Required strain along [001] under uniaxial stress for a target volume per atom in NiRu3 (Cmc2_1)

We need the strain along [001] under uniaxial stress that brings the volume per atom of NiRu3 (Cmc2_1) to 13.00 Å³, within 0.01 Å³. Runs are made with PET-OMat-S in UPET 0.3.1. The calculations cover -3, -2, -1 and 0 %. No other settings are available.

Run 1 at -1 % gives 13.07 Å³.

The value so far is too high. Since stretching a crystal usually gives it more volume, the next setting is -3 %. It gives 12.95 Å³.

A straight line through the last two runs reaches the target at about -2.2 %. The nearest available setting is -2 %. It gives 13.00 Å³.

This falls within the tolerance, and the search is done.